# Finding the biaxial strain in the (11-20) plane that gives CoCu3 (R-3m) the wanted mean nearest-neighbour distance

At which biaxial strain in the (11-20) plane does the mean nearest-neighbour distance of CoCu3 (R-3m) reach 2.4405 Å, within 0.0040 Å? Calculations with PBEsol in the unnamed plane-wave code are used to find out. The accessible settings are limited to -4.5, -3, -1.5 and 0 %.

A first calculation at 0 % yields 2.4888 Å. The current result is too high, and stretching a crystal usually moves its atoms apart. This points to -1.5 % as the next setting. The run there gives 2.4694 Å. Since the last change fell short of the target, the search goes further, to -4.5 %. It yields 2.4019 Å. A straight line through the last two runs reaches the target at about -2.8 %. The nearest available setting is -3 %, which gives 2.4382 Å. With the target at 2.4405 Å, the result falls within the tolerance. The search therefore stops.

Below, the same runs appear in tabular form, earliest first.

| strain (%) | mean nearest-neighbour distance (Å) |
|---|---|
| 0 | 2.4888 |
| -1.5 | 2.4694 |
| -4.5 | 2.4019 |
| -3 | 2.4382 |